Finding the share of Ni replaced by Pt that gives CoNi3 (Cu3Au type) the wanted maximum zone-centre vibration frequency

For CoNi3 (Cu3Au type), we look for the share of Ni replaced by Pt at which the maximum zone-centre vibration frequency comes to 212.30 cm⁻¹, allowing 4.00 cm⁻¹ either way. We use PET-OMat-S in UPET 0.3.1 for each calculation. We can only run the calculations at the following settings: 0, 16.7, 66.7, 83.3 and 100 %. Values in between are not available.

Our first run is at 83.3 %. It gives 222.49 cm⁻¹.

The result is too high, but a single run does not show which way to move. A second run at 66.7 % gives 242.67 cm⁻¹.

Moving in this direction made things worse, so next we try 100 %, on the other side, and get 212.29 cm⁻¹.

We have hit the target of 212.30 cm⁻¹ closely enough, so no more runs are needed. In total the search took three runs.

Below you will find all of the runs above, listed in the order in which they were done.

\begin{tabular}{lr}
\hline
share replaced (\%) & max. vibration at Γ (cm⁻¹) \\
\hline
83.3 & 222.49 \\
66.7 & 242.67 \\
100 & 212.29 \\
\hline
\end{tabular}